Which of 9 crystals that contain silicon has a formation energy of -2.018 eV/atom, within 0.060 eV/atom? Each candidate is calculated in turn. The calculations use r2SCAN in VASP. The volume per atom of every candidate is known from earlier calculations. It is listed below.

| candidate | structure | volume per atom (Å³) |
|---|---|---|
| WMo2Si5Ge | Cm | 13.7 |
| SiPb2O4 | I4/mmm | 13.0 |
| TiSiGe | Fdd2 | 14.9 |
| SiGeSn2O8 | Cmmm | 10.3 |
| Be2SiGeP4 | I-4 | 17.1 |
| Si7Ge | P-43m | 20.4 |
| Pd3PtSi2Ge2 | Cmc2_1 | 15.5 |
| Nb3Si | Pm-3n | 16.8 |
| Ag4SiGeS6 | P1 | 21.6 |

Among crystals that contain silicon, a larger volume per atom mostly goes with a higher formation energy. Earlier results show this. The choice of candidate follows from it.

The first candidate is TiSiGe. Its formation energy comes out at -0.433 eV/atom. That is too high. The next candidate has a smaller volume per atom. It is SiGeSn2O8, with a volume per atom of 10.3 Å³. It gives -2.050 eV/atom. This crystal is the one sought. The search ends.